Which of 13 crystals that contain nitrogen has an effective hole mass of 0.21 mₑ, within 0.05 mₑ? We calculate the effective hole mass candidate by candidate with r2SCAN in the unnamed plane-wave code. Before the search starts, we list the minimum direct gap of each candidate from earlier calculations.

<table>
<tr><th>candidate</th><th>minimum direct gap (eV)</th></tr>
<tr><td>Y3GaN4 (P-43m)</td><td>0.8</td></tr>
<tr><td>Sc4Ga3N7 (C2/m)</td><td>1.4</td></tr>
<tr><td>Ga3InN4 (P3m1)</td><td>1.1</td></tr>
<tr><td>AlIn7N8 (Cm)</td><td>0.5</td></tr>
<tr><td>LiH2N (I-4)</td><td>4.1</td></tr>
<tr><td>TaZn2N3 (C2/m)</td><td>1.4</td></tr>
<tr><td>Sc4InBN6 (P3m1)</td><td>1.1</td></tr>
<tr><td>MgZn3C4N8 (R-3m)</td><td>3.1</td></tr>
<tr><td>InBN2 (R3m)</td><td>1.2</td></tr>
<tr><td>Zn2GaNO2 (Cmc2_1)</td><td>1.6</td></tr>
<tr><td>Sc3AlInN5 (R3m)</td><td>2.1</td></tr>
<tr><td>Sc2AlN3 (Immm)</td><td>2.0</td></tr>
<tr><td>In5BN6 (P31m)</td><td>0.4</td></tr>
</table>

The choice follows a trend seen in earlier results for crystals that contain nitrogen. Those with a larger minimum direct gap mostly also have a larger effective hole mass. The search opens with Sc3AlInN5. Its effective hole mass is 0.66 mₑ. This is too high, so we take a crystal with a smaller minimum direct gap next: Sc4Ga3N7, whose minimum direct gap is 1.4 eV. It gives 0.54 mₑ. Since the result is too high, we go to a smaller minimum direct gap: Ga3InN4, at 1.1 eV, gives 0.47 mₑ. The result lies above the target. We move to a smaller minimum direct gap and choose Y3GaN4 (0.8 eV), which yields 1.48 mₑ. For Y3GaN4 the value moves the wrong way. The minimum direct gap guides the search only in part, and we continue. Since the result is too high, we go to a smaller minimum direct gap: In5BN6, at 0.4 eV, gives 0.18 mₑ. This crystal is the one the search looks for, and the search ends after five runs.